Candidates among crystals that contain oxygen for a required volume per atom

Among 11 crystals that contain oxygen, the one with a volume per atom of 10.1 Å³, within 0.5 Å³, was sought. The volume per atom was calculated for one candidate at a time with MACE-MPA-0+D3(BJ) in MACE. The mean atomic mass of each candidate is already known and is listed below.

```
candidate            mean atomic mass (u)
Cs3RbAs4O8 (Pm)                        57
ZrSnPb2O6 (P4mm)                       72
Li2TaPO6 (R-3)                         32
MgZnSi2O6 (C2/c)                       24
Zn5Hg3O8 (Pm)                          66
SrCaHfSnO6 (F-43m)                     52
BaTaSbO6 (F-43m)                       60
MgSc3HfIn3O12 (C2)                     44
BaSrSeO (P4/mmm)                       80
SrCaLi8B4O12 (P2/m)                    16
LiScO2 (P4_12_12)                      21
```

In the search, use was made of the tendency, seen in earlier results for crystals that contain oxygen, of a higher mean atomic mass to go mostly with a larger volume per atom. First, MgZnSi2O6 was calculated, yielding a volume per atom of 11.1 Å³. A crystal with a lower mean atomic mass was needed after this high value, and LiScO2, at 21 u, was calculated, giving 12.8 Å³. Contrary to expectation, the result for LiScO2 lies further from the target, so the mean atomic mass alone is not decisive. Further candidates were then calculated. As the value exceeded the target, SrCaLi8B4O12, whose mean atomic mass is lower at 16 u, was calculated next and gave 10.3 Å³. This crystal is thus the one that was looked for, and no further candidates were calculated.